This memo records a search for the biaxial strain in the (0001) plane at which Co3NiSi8 (R-3m) has a volume per atom of 11.970 Å³, within 0.020 Å³, using LDA in CP2K 2026.2. Runs are available only at the following settings: -3, -2, -1 and 0 %.

The first run, at 0 %, gives 12.275 Å³.

The current value is too high. Since stretching a crystal usually gives it more volume, the next run uses -1 %. It gives 12.126 Å³.

From a straight line through the two latest results, the target falls at roughly -2.0 %. The closest available setting is -2 %. It yields 11.980 Å³.

The target of 11.970 Å³ is met within tolerance, and the search stops here.